The density of Ni2Ir2SiGe3 (Pm) is to be brought to 10.890 g/cm³, within 0.010 g/cm³, by choosing the biaxial strain in the (001) plane. Calculations use PET-OMAD-S in UPET. Only the settings 0, +1, +2 and +3 % are available for calculation.

At 0 %, the first run yields 11.159 g/cm³. The last result was too high. The relevant physical fact is that stretching a crystal usually lowers its density. Accordingly, +2 % was chosen next. This run gave 10.980 g/cm³.

Drawing a straight line through the last two runs gives about +3.0 %. At +3 %, the nearest available setting, the result is 10.893 g/cm³. The deviation from 10.890 g/cm³ is within the tolerance. In total, the search took three runs.